Selecting from crystals that contain cadmium by Debye temperature

The task: find one of 9 crystals that contain cadmium whose Debye temperature is 187.65 K, within 8.00 K. We calculate candidates one by one with SevenNet-0 in SevenNet 0.13.0.

The table gives the known mean atomic mass of each candidate.

```
candidate            mean atomic mass (u)
TaVCdO6 (Cm)                        48.92
AlInCdO4 (R3m)                      45.46
La2CdS4 (spinel)                    74.07
CdSnP2 (Amm2)                       73.27
MgAl2Ga2CdO8 (Imm2)                 32.72
Mg2Cd2TeSe3 (P3m1)                  79.74
ZnCd3O4 (P-43m)                     58.33
Be4CdCu (F-43m)                     35.33
Mg2ZnCd3O6 (Cm)                     45.60
```

Earlier results for crystals that contain cadmium show that those with a higher mean atomic mass mostly have a lower Debye temperature. We use this to guide the choice.

1. TaVCdO6 goes first. It gives 355.77 K.
2. The result lies above the target. The next candidate needs a higher mean atomic mass. We take La2CdS4 (74.07 u) and get 225.40 K.
3. This is too high. So we pick a crystal with a higher mean atomic mass: Mg2Cd2TeSe3, with 79.74 u. It gives 186.24 K.

That matches the target of 187.65 K, and we stop here after three runs.